## Selection from crystals that contain nitrogen by minimum direct gap

Calculations with r2SCAN+rVV10 in VASP 6.6.1 were performed for one candidate at a time, to identify which of 10 crystals that contain nitrogen has a minimum direct gap of 0.69 eV within 0.10 eV. Structural relaxation was carried out beforehand with PBEsol.

Known values of the mean atomic mass for the candidates are as follows.

\begin{tabular}{lr}
\hline
candidate & mean atomic mass (u) \\
\hline
GaInB2N4 (Cm) & 32.77 \\
Sr2ZnN2 (I4/mmm) & 53.73 \\
GaAlN2 (R-3m) & 31.18 \\
AlGaInN3 (Cc) & 42.26 \\
Ba2ZnN2 (I4/mmm) & 73.61 \\
AlIn3N4 (Cm) & 53.43 \\
Zn2SiGeN4 (P2\_1) & 35.94 \\
ScAlInN3 (Cm) & 38.13 \\
KTeCN (Pbcm) & 48.18 \\
Al2InN3 (P3m1) & 35.13 \\
\hline
\end{tabular}

Earlier results for crystals that contain nitrogen show that those with a higher mean atomic mass mostly have a smaller minimum direct gap. This trend guided the choice of candidates. The first candidate is Al2InN3, with a minimum direct gap of 1.58 eV. The value lies above the target. KTeCN, whose mean atomic mass is higher at 48.18 u, was calculated next and gives 3.08 eV. KTeCN moved the result away from the target. The mean atomic mass thus does not fully govern the outcome, and the search was continued. To lower the result, a candidate with a higher mean atomic mass was selected: Ba2ZnN2, with 73.61 u. It gives 0.63 eV. This crystal is the one sought, and the search ends after three runs.